### Crystal selection by formation energy among crystals of space group C2/c

Among 9 crystals of space group C2/c, a crystal with a formation energy of -1.668 eV/atom (tolerance 0.090 eV/atom) is sought. Each candidate is calculated separately with PBEsol in VASP.

For guidance, the previously known mean atomic mass of each candidate is listed.

| candidate | mean atomic mass (u) |
|---|---|
| NaAlSi2O6 | 20.2 |
| KAgGeO3 | 44.6 |
| GeO2 | 34.9 |
| NbAlO4 | 30.6 |
| HfPt2SnS8 | 78.7 |
| Na3BS3 | 25.1 |
| Na2TiO3 | 23.6 |
| Li2TiO3 | 18.3 |
| TiSiGe | 49.5 |

In earlier results for crystals of space group C2/c, crystals with a higher mean atomic mass mostly also had a higher formation energy, and this is used to direct the search.

For Na2TiO3, the first crystal calculated, the formation energy comes out as -2.495 eV/atom. To raise the result, KAgGeO3 is chosen, whose mean atomic mass is higher (44.6 u). Its value is -1.341 eV/atom. Joining the last two results by a straight line gives a mean atomic mass of about 38.6 u for the target. The closest candidate left is GeO2, at 34.9 u, which yields -1.665 eV/atom. The result agrees with the target of -1.668 eV/atom within the tolerance. This crystal is therefore the one sought, found after three runs.